## Finding among crystals of space group Pm a crystal with a target minimum direct gap

Using PBE in GPAW, we calculated the minimum direct gap of one candidate at a time, looking among 12 crystals of space group Pm for a value of 1.70 eV within 0.07 eV. The known mean atomic mass of each candidate is given below.

| candidate | mean atomic mass (u) |
|---|---|
| KNaH2Se2 | 37.01 |
| GaTlTeS | 108.44 |
| Si5PbN8 | 32.83 |
| HfSiC2 | 57.65 |
| SiGe2Sn3N8 | 45.82 |
| Ta2NbAsO10 | 49.27 |
| Zr3Si3N8 | 33.57 |
| Al4Te2SeS | 59.27 |
| Hf3Si3N8 | 52.27 |
| KCuTe2H2 | 59.98 |
| MgZnCd2Se4 | 78.80 |
| Ti3Si3N8 | 24.28 |

For crystals of space group Pm, earlier results indicated that a higher mean atomic mass mostly went with a smaller minimum direct gap. We used this to choose among the candidates.

A first run was made for Ta2NbAsO10, giving 0.65 eV.

The last value fell short of the target, so Ti3Si3N8, with its lower mean atomic mass of 24.28 u, was calculated next, giving 2.03 eV.

Drawing a straight line through the last two results, we estimated that the target lay at a mean atomic mass of about 30.26 u. The closest remaining candidate was Si5PbN8 (32.83 u), which gave 1.66 eV.

This crystal fell within the tolerance, so the search was complete after three runs.